**Crystals of four elements screened by formation energy**

The aim is to find, among 15 crystals of four elements, one with a formation energy of −0.897 eV/atom, within 0.100 eV/atom. Candidates are calculated one after another with PBEsol in Quantum ESPRESSO 7.5.

The mean atomic mass of every candidate is known beforehand:

\begin{tabular}{lrr}
\hline
candidate & structure & mean atomic mass (u) \\
\hline
Si3Ge5SnPb & P1 & 77.33 \\
BaCa3Zr4O12 & P-42m & 40.72 \\
Zr2GaInN4 & Cmmm & 52.88 \\
SrHf2PbO6 & Amm2 & 74.78 \\
Sr2FeMoS6 & Fm-3m & 51.94 \\
Zr6GeSnC6 & R3m & 57.91 \\
NbMo2CN2 & P-6m2 & 54.14 \\
MgNi4Si2Pb & P-6m2 & 65.31 \\
AlIn2Sb2N & I-4m2 & 85.69 \\
NaNbSO2 & P4/mmm & 35.99 \\
ZrNbCN & P4mm & 52.54 \\
Ba2CaB2O6 & R-3m & 39.30 \\
Al8Co3Cu3Pt2 & Pmm2 & 60.84 \\
IrW2MoO8 & Cmm2 & 65.32 \\
Al2Ga5SbAs6 & R3m & 69.56 \\
\hline
\end{tabular}

Earlier results for crystals of four elements show that those with a higher mean atomic mass mostly have a higher formation energy. This guides the choice of the next candidate.

The first calculation, for NaNbSO2, gives −1.981 eV/atom. That is too low, so the next candidate has a higher mean atomic mass: Sr2FeMoS6, with 51.94 u. It gives −0.960 eV/atom. The result meets the target value −0.897 eV/atom. This crystal is the one sought, found after two runs.